Among 8 crystals with the cubic perovskite structure, a crystal is sought whose volume per atom is 11.44 Å³, to within 0.09 Å³. For this purpose the volume per atom is calculated candidate by candidate with vdW-DF-cx using VASP.

The candidates are listed below together with their mean atomic mass, which is already known.

```
candidate	mean atomic mass (u)
CaTiO3	27
HfGeO3	60
BaNbO3	56
ZrGeO3	42
SrTiO3	37
LaNbO3	56
GeSnO3	48
TiGeO3	34
```

Earlier results for crystals with the cubic perovskite structure show that those with a higher mean atomic mass mostly have a larger volume per atom. This is used to guide the choice of candidates.

The first candidate is LaNbO3, for which a volume per atom of 13.37 Å³ is obtained.

Since the value exceeds the target, a candidate with a lower mean atomic mass is chosen, namely SrTiO3 (37 u). The calculation yields 11.92 Å³.

If the last two results are joined by a straight line, the target corresponds to a mean atomic mass of about 31 u. Among the remaining crystals, TiGeO3, at 34 u, lies nearest. It yields 11.41 Å³.

The result lies within the tolerance of the target, so this is the crystal that was looked for, and the search is concluded after three runs.